To find the biaxial strain in the (001) plane that brings the in-plane stress of Ti3Se2O4 (C2) to 0.577 GPa (within 0.100 GPa), I ran a series of PBE calculations in Quantum ESPRESSO 7.5. Runs are only possible at -3, -1.5, +1.5 and +3 %, so I'll stick to those.

At -1.5 % the first calculation gives -0.597 GPa. The current value is too low. I went to +1.5 % because more stretching needs more tensile stress, and that run returned 0.615 GPa. That meets the target within the tolerance, after two runs. An interpolation between the runs puts the exact value of 0.577 GPa at about +1.41 %.